## Searching crystals that contain mercury for a target effective electron mass

This record asks which of 9 crystals that contain mercury has an effective electron mass of 0.35 mₑ, to within 0.01 mₑ. The effective electron mass is calculated for one candidate at a time with PBE+D3 in CP2K. Before these calculations, all geometries had been optimised using PBEsol.

Values of band gap from earlier calculations are listed for every candidate below.

```
candidate,structure,band gap (eV)
ZnCdHgTe3,P1,0.379
Sr2Ga2HgO6,R-3m,0.678
Al3InHg2Se8,C2,1.337
Mg2ZnHg2Te5,Cm,0.692
Ba2Ga2HgO6,R-3m,0.717
AlIn3Hg2Se8,C2,0.789
Zn2Cd3HgTe6,P1,0.596
Ga2HgPb2O6,R-3m,1.397
Ca2Ga2HgO6,R-3m,0.705
```

Among crystals that contain mercury, a larger band gap has mostly gone with a larger effective electron mass in earlier results. The search used this as a guide.

Starting with Ba2Ga2HgO6, the calculated effective electron mass is 0.22 mₑ. The value is below the target, so Al3InHg2Se8 is chosen for its larger band gap of 1.337 eV. Its result is 0.15 mₑ. The rule of thumb fails for Al3InHg2Se8: its result is further from the target than before. Band gap therefore cannot be the only factor, and the search continues. With the result too low, the next choice is Ga2HgPb2O6, which has a larger band gap (1.397 eV). The calculation gives 0.35 mₑ. That matches 0.35 mₑ closely enough, so the search stops after three runs.